# Setting the mean nearest-neighbour distance of Sr2TaFeO6 (P4/mmm) by adjusting the biaxial strain in the (001) plane

Using PET-OMat-S as run in UPET, calculations are performed for Sr2TaFeO6 (P4/mmm) at several values of the biaxial strain in the (001) plane until its mean nearest-neighbour distance lies within 0.0010 Å of 2.1353 Å. For this question, the available settings are 0, +1, +2 and +3 %. Runs at any setting in between cannot be made.

Starting at 0 %, the calculation returns 2.1258 Å. Stretching a crystal usually moves its atoms apart, as is known from physics. With the current value too low, this fixes the side on which the next setting lies, and +2 % was therefore run. Its result was 2.1446 Å. The last two runs define a straight line that crosses the target at about +1.0 %. Of the available settings, +1 % is closest, and it yields 2.1351 Å. This is within the tolerance, and the search ends here after three runs.